Among 11 crystals of four elements, we look for one whose mean nearest-neighbour distance lies within 0.030 Å of 1.990 Å. The calculations use SIESTA 5.4.2 at the WC level, one candidate at a time.

The table below gives the known mean atomic mass of every candidate.

```
candidate    structure  mean atomic mass (u)
Sr2CaPbO        P4/mmm                  87.7
Sr3HfNb2O9       P-3m1                  51.4
ZrNb2MoN4         P2/m                  53.6
Al3SbAsP          Imm2                  51.4
Ca2NbSnO6         I4/m                  38.8
ZrTaSiN            R3m                  78.6
Cs2CuBiBr6      P4/mmm                 101.8
Cd4TeSeS2           Pm                  90.0
Zr2TiGeO8         Pmmm                  35.9
Si2GeSnO8         Cmm2                  31.3
MgZn5Te3Se3       P3m1                  80.9
```

Earlier results for crystals of four elements show that those with a higher mean atomic mass mostly have a larger mean nearest-neighbour distance, and this guides the choice of the next candidate.

The search starts with ZrTaSiN. Its mean nearest-neighbour distance comes out at 2.316 Å. As the value exceeds the target, a crystal with a lower mean atomic mass is chosen next. This is ZrNb2MoN4, at 53.6 u, and the result is 2.208 Å. The result lies above the target. We therefore move to a lower mean atomic mass and try Zr2TiGeO8 (35.9 u), which gives 1.972 Å. As this falls within the tolerance, the search ends with this crystal after three runs.